Pressure as a control parameter for the mean nearest-neighbour distance of TiTaNbC3 (P-3m1)

The question addressed here is the pressure needed for the mean nearest-neighbour distance of TiTaNbC3 (P-3m1) to reach 2.205 Å within 0.001 Å. It is answered by SevenNet-0 calculations run in SevenNet 0.13.0. Calculations are available only at 0, 2, 4 and 8 GPa.

A first calculation at 0 GPa yields 2.210 Å. It is known that pressure usually brings the atoms closer together. Given a result that is too high, the search continued with 2 GPa, which gave 2.205 Å. This lies within the tolerance, and the search ends after two runs.